We searched for the share of S replaced by Te that brings the volume per atom of CdHgSeS (R3m) to 26.357 Å³ within 0.200 Å³, calculating each setting with Stillinger-Weber in LAMMPS 22 Jul 2025. Calculations are available only at 0, 25, 50, 75 and 100 %, so the answer is limited to these settings.

The search began at 100 %, where the value is 30.888 Å³.

With the first run at an extreme setting giving too high a value, there was only one way to go, and 50 % was run next, giving 28.579 Å³.

A straight line through the last two runs reaches the target at about 2 %. The nearest available setting is 0 %, which gives 26.429 Å³.

This is within the tolerance, which ends the search after three runs.